## Results of the ionisation energy search over films that contain germanium

The question was which of 15 films that contain germanium has an ionisation energy of 7.690 eV, within 0.200 eV. I calculated the ionisation energy one candidate at a time with PBE0@PBE in GPAW. These calculations start from structures that had already been relaxed with PBEsol. The table below collects the band gap of the candidates from earlier calculations.

| candidate | crystal structure | film | band gap (eV) |
|---|---|---|---|
| Al4GeO8(001) | C2/m | 15.1 Å | 4.63 |
| Ca4SiGe(101) | P4/mmm | 12.3 Å | 1.85 |
| Si2Ge(110) | C2/m | 11.1 Å, H-capped | 2.43 |
| SiGeO4(001) | P2_1 | 21.1 Å | 5.60 |
| Al2Ge2O7(001) | C2/c | 9.1 Å | 6.14 |
| Ge3TeSeS(11-20) | P3m1 | 5.9 Å | 1.59 |
| Si2Ge2PN3O2(100) | – | 10 Å, P at the surface | 3.73 |
| Si3GeSn2(100) | I-4m2 | 8.3 Å, H-capped | 2.15 |
| Si2Ge3Sn(010) | Imm2 | 12.1 Å, H-capped | 1.87 |
| ZnGeP2(110) | I-42d | 7.7 Å | 1.98 |
| MgGeSe3(11-20) | R3c | 13.2 Å | 1.91 |
| MgGeO3(10-11) | R-3 | 8.2 Å | 4.78 |
| Si3Ge2(001) | C2/m | 16.0 Å, H-capped | 2.16 |
| MgGeN2(11-20) | P3m1 | 16.0 Å | 2.54 |
| SiGeN2O(010) | Cc | 8.5 Å | 4.53 |

Earlier results for films that contain germanium show that those with a larger band gap mostly have a higher ionisation energy as well, so I used that to guide the choice.

Starting with MgGeN2(11-20), I got an ionisation energy of 5.919 eV. Too low, so I picked Si2Ge2PN3O2(100), whose band gap of 3.73 eV is larger. Its result was 6.719 eV. Going by a straight line through the last two results, a band gap of about 5.17 eV should hit the target. That made MgGeO3(10-11), with 4.78 eV, the next choice, and it gave 7.628 eV. That puts it within the tolerance, so I stopped the search with this crystal.